## Finding the strain along [001] under uniaxial stress that gives LiZnPO4 (I-4) a target transverse strain

For LiZnPO4 (I-4), we search for the strain along [001] under uniaxial stress that gives a transverse strain of 0.696 % within 0.090 %, using PBEsol in VASP. Runs exist only at the following settings: -2, -1, +1 and +2 %.

The first run, at -1 %, gives 0.434 %. So far the result is too low. Because a crystal that is stretched in one direction usually shrinks across it, the next run uses -2 % and obtains 0.868 %. No setting meets the target. The results at -2 % and -1 %, two neighbouring settings, bracket 0.696 %, but neither lies within the tolerance. The closest is -2 %, with 0.868 %, and a straight line between the two results reaches the target at about -1.6 %.